Goal: a transverse strain of -0.4 % for HfO2 (P2_1/c), within 0.1 %, by adjusting the strain along [100] under uniaxial stress. Calculations: PBE, VASP. The only settings available for runs are -3, -1.5, +1.5 and +3 %.

The first run, at -1.5 %, gives 0.4 %. The result so far is too high. Since a crystal that is stretched in one direction usually shrinks across it, I moved to +3 %, which gives -0.8 %. A straight line through the last two runs reaches the target at about +1.5 %. The nearest setting available is +1.5 %, which gives -0.4 %. This lies within the tolerance, which ends the search after three runs.